Locating the strain along [001] under uniaxial stress at which ZnCdSnO4 (Pmma) reached the desired density

We sought the strain along [001] under uniaxial stress at which ZnCdSnO4 (Pmma) had a density of 6.654 g/cm³, within 0.006 g/cm³, and answered the question with PBEsol in VASP 6.6.1. Only the settings -1.5, 0, +1.5 and +3 % were open to calculation.

The first run, at +3 %, gave 6.577 g/cm³. The value obtained so far was too low. Since stretching a crystal usually lowers its density, the next run used +1.5 %, which gave 6.607 g/cm³. A linear estimate from the last two runs placed the target near -0.8 %. The run was made at the nearest available setting, -1.5 %, and gave 6.664 g/cm³. Since the results at -1.5 % and +1.5 % lay on either side of the target, 0 % was chosen next, between them. The value there was 6.636 g/cm³. -1.5 % and 0 % were neighbouring settings, and the target of 6.654 g/cm³ lay between their results, yet neither came within the tolerance. The closer was -1.5 %, with 6.664 g/cm³. A straight line between the two results reached the target at about -1.0 %.

For reference, every run of this search is collected below in chronological order.

```
strain (%)  density (g/cm³)
3                     6.577
1.5                   6.607
-1.5                  6.664
0                     6.636
```